Sought: a crystal among 14 films that contain silicon with a work function of 4.171 eV, to within 0.060 eV. Calculations use r2SCAN in the unnamed plane-wave code, one candidate after another. The table lists the mean nearest-neighbour distance for each candidate, taken from earlier calculations.

| candidate | crystal structure | film | mean nearest-neighbour distance (Å) |
|---|---|---|---|
| CoSi2(111) | fluorite | 18.6 Å | 2.291 |
| NiSi(001) | P2_13 | 8.9 Å | 2.307 |
| WMoSi3Ge(010) | Amm2 | 6.8 Å | 2.537 |
| YNbBe2Si2(11-20) | P-3m1 | 3.7 Å | 2.357 |
| MoSiGe(110) | I4mm | 9.2 Å | 2.552 |
| PtSi(100) | Pnma | 11.2 Å | 2.386 |
| Ni4SiGe3(001) | – | 12 Å, Si at the surface | 2.304 |
| Zr3Ti3SiGe2(10-10) | P-62m | 18.2 Å | 2.665 |
| CoNi2PtSi4(010) | – | 12 Å, Pt at the surface | 2.283 |
| NiRuSi4(101) | P4/mmm | 9.5 Å | 2.327 |
| Hf2Si(100) | I4/mcm | 13.0 Å | 2.698 |
| Si3Ge6SnPb2(10-10) | P31m | 18.7 Å | 2.500 |
| NiPdSi2(010) | Pmc2_1 | 5.9 Å | 2.328 |
| MoSi2(110) | I4/mmm | 13.5 Å | 2.552 |

The choice rests on earlier results for films that contain silicon, in which a larger mean nearest-neighbour distance mostly comes with a smaller work function.

CoSi2(111) comes first. Its work function is 5.253 eV.

That is too high, so a crystal with a larger mean nearest-neighbour distance comes next: WMoSi3Ge(010), with 2.537 Å. It gives 4.280 eV.

That lies above the target. Choosing a larger mean nearest-neighbour distance leads to MoSiGe(110), at 2.552 Å, which gives 4.192 eV.

Its result matches the target of 4.171 eV within the tolerance, and the search stops after three runs.